The question is which of 13 films with (110) faces has a minimum direct gap of 1.793 eV, within 0.200 eV. The minimum direct gap is calculated for one candidate at a time with r2SCAN in the unnamed plane-wave code. Earlier calculations provide mean nearest-neighbour distance for all candidates, as summarised below.

| candidate | crystal structure | film | mean nearest-neighbour distance (Å) |
|---|---|---|---|
| InAgSe2(110) | I-42d | 10.9 Å | 2.5757 |
| GaN(110) | zinc blende | 8.0 Å | 1.8995 |
| HgCdSe2(110) | Pmn2_1 | 11.4 Å | 2.6054 |
| Li2ClF(110) | P4/mmm | 7.1 Å | 2.1273 |
| GeO2(110) | rutile | 6.3 Å | 1.8130 |
| Mg2As2O7(110) | C2/m | 15.5 Å | 1.7416 |
| Cs3AlF6(110) | Fm-3m | 13.0 Å | 2.1512 |
| ThSiO4(110) | – | 13 Å, O at the surface | 1.7540 |
| SnO2(110) | Pbcn | 11.0 Å | 2.0152 |
| AlAgSe2(110) | I-42d | 6.4 Å | 2.4004 |
| Cs2YAgF6(110) | Fm-3m | 13.3 Å | 2.3645 |
| Li5Zn7Ag2P7(110) | – | 14 Å, Ag at the surface | 2.4541 |
| Ca2Ge3O8(110) | C2/m | 5.1 Å | 1.8388 |

Since earlier results for films with (110) faces show that a smaller minimum direct gap is mostly found together with a larger mean nearest-neighbour distance, the candidates were chosen accordingly.

Li5Zn7Ag2P7(110) was calculated first and gives 1.027 eV. This is too low, so a crystal with a smaller mean nearest-neighbour distance is taken next: Cs2YAgF6(110), with a mean nearest-neighbour distance of 2.3645 Å. It gives 3.202 eV. The linear estimate based on the last two points gives a mean nearest-neighbour distance of about 2.4225 Å. Among the candidates not yet calculated, AlAgSe2(110) is closest at 2.4004 Å. It gives 1.959 eV. The result lies within tolerance, so this is the crystal being searched for.